**Fermi velocity of crystals of two elements: search for a target value**

This section searches 9 crystals of two elements for a Fermi velocity of 3.9 ×10⁵ m/s, within 0.2 ×10⁵ m/s. Calculations are done individually with Quantum ESPRESSO, using BLYP.

Values of volume per atom for each candidate, from earlier calculations, are listed below.

```
candidate  structure  volume per atom (Å³)
VN         rock salt                   9.1
AlNi       CsCl type                  12.5
HfN        rock salt                  12.1
MoB2          P6/mmm                   9.2
HfRu       CsCl type                  17.7
VC          P6_3/mmc                  11.0
TiN        rock salt                   9.9
AlC         P6_3/mmc                  12.1
ZrN        rock salt                  12.6
```

Among crystals of two elements, a larger volume per atom has mostly been found together with a higher Fermi velocity in earlier results. This trend is used to select candidates.

HfN is calculated first and gives 10.3 ×10⁵ m/s. Too high. Moving to a smaller volume per atom, the next run is VN (volume per atom 9.1 Å³), with a result of 3.9 ×10⁵ m/s. This crystal is the one sought, and the search ends.